The question was at which share of Co replaced by Ni the shear modulus of Ti2CoW (P4/mmm) would be 52.80 GPa, with a tolerance of 0.20 GPa. It was answered by runs with PET-OMat-S in UPET. Calculations could be carried out only at 0, 33.3, 66.7 and 100 %.

The run at 100 % came first and gave 52.06 GPa.

The first run, at an extreme setting, had fallen short of the target. With only one direction open, 66.7 % came next. Its result was 53.27 GPa. No setting met the tolerance. The target of 52.80 GPa fell between the results for the neighbouring settings 66.7 % and 100 %, yet both missed it. 66.7 % came closest, at 53.27 GPa. Linear interpolation between the two placed the target at about 80 %.